Using UPET and PET-OMat-S, we sought the share of Sc replaced by Al at which the lattice parameter a of ScN (rock salt) comes to 4.2217 Å, with a tolerance of 0.0200 Å. The possible settings are 0, 25, 50, 75 and 100 %, and no others.

First result: 4.5181 Å, at 0 %. Since the first run was already at an end of the range and came out too high, all remaining settings lie on one side. 50 % is next and gives 4.3387 Å.

A linear estimate from the last two runs puts the target at about 83 %, so we run the closest setting, 75 %, and get 4.2197 Å. That matches 4.2217 Å within tolerance, so the search stops here, after three runs.